The aim was to find, among 14 crystals that contain tin, one whose maximum zone-centre phonon frequency without LO shift is 312 cm⁻¹ to within 30 cm⁻¹. I used PET-MAD-S 1.6 in UPET and calculated one candidate at a time.

The table below lists the volume per atom of each candidate, taken from earlier calculations.

```
candidate           volume per atom (Å³)
SnPb2Se2S (P3m1)                  27.962
SnPb4Te5 (I4/mmm)                 34.620
Sn3Te2S (I4/mmm)                  30.069
Mg2SiSnN4 (I-4)                   12.213
Zn2Sn2Te3Se (Cm)                  27.826
Sn3TeSe2 (C2/c)                   29.190
Si4Ge2SnC3 (R3m)                  15.385
GeSnPb2 (R3m)                     35.438
LiAg2Sn (Heusler)                 18.087
GeSn2N4 (P2_1/m)                  15.260
PdSn2Pb2 (P2/c)                   26.198
ZrTi2Cd2Sn2 (Fmmm)                20.345
Ba2TiSnSe6 (Pmm2)                 29.725
GeSn2Pb (Pmm2)                    33.882
```

I relied on a trend seen in earlier results for crystals that contain tin: where the volume per atom is larger, the maximum zone-centre phonon frequency without LO shift mostly falls.

A first run for Si4Ge2SnC3 gives 847 cm⁻¹. Since the result is too high, the next candidate has a larger volume per atom. I chose Ba2TiSnSe6 (29.725 Å³), which gives 318 cm⁻¹. This crystal meets the target of 312 cm⁻¹, and I ended the search here.